Which of 10 crystals of space group P3m1 has a minimum optical phonon frequency of 62 cm⁻¹, within 4 cm⁻¹, is examined here with PBEsol in Quantum ESPRESSO, the minimum optical phonon frequency being calculated for one candidate at a time.

Values of the bulk modulus are available from earlier calculations for all candidates and are collected in the table below.

```json
[
  {"candidate": "Zn3HgSeS3", "bulk modulus (GPa)": 69.00},
  {"candidate": "B2PN", "bulk modulus (GPa)": 223.03},
  {"candidate": "HfMoC", "bulk modulus (GPa)": 223.86},
  {"candidate": "GaInN2", "bulk modulus (GPa)": 155.12},
  {"candidate": "Hg3TeS2", "bulk modulus (GPa)": 51.24},
  {"candidate": "ScGa2InO6", "bulk modulus (GPa)": 179.09},
  {"candidate": "Al2InN3", "bulk modulus (GPa)": 173.58},
  {"candidate": "MgCdS2", "bulk modulus (GPa)": 60.23},
  {"candidate": "Al2SbP", "bulk modulus (GPa)": 65.68},
  {"candidate": "MgZnHgTe3", "bulk modulus (GPa)": 42.36}
]
```

For crystals of space group P3m1, it is known from earlier results that the minimum optical phonon frequency is mostly higher where the bulk modulus is higher. This relation served as a guide in the search.

Calculation of Hg3TeS2 as the first candidate yields 16 cm⁻¹. To raise the result, a crystal with a higher bulk modulus is selected: Al2SbP (65.68 GPa). Its calculation yields 64 cm⁻¹. This crystal meets the target within the tolerance and is thus the one being looked for.